### Finding the pressure that gives ZnBeGe2N4 (I-4) the wanted lattice parameter a

The target is a lattice parameter a of 4.370 Å for ZnBeGe2N4 (I-4), within 0.002 Å, and the setting to be found is the pressure. All runs use BEEF-vdW in VASP. Only the settings 0, 1.5, 3 and 4.5 GPa can be used for the calculations.

A first run at 0 GPa gives 4.407 Å. The value so far is too high. Since pressure usually shortens the lattice parameters, the next run moves to 3 GPa, which gives 4.381 Å. A linear estimate from the last two runs puts the target at about 4.3 GPa. We run the nearest available setting, 4.5 GPa, and get 4.369 Å. This is within the tolerance, so the search ends here after three runs.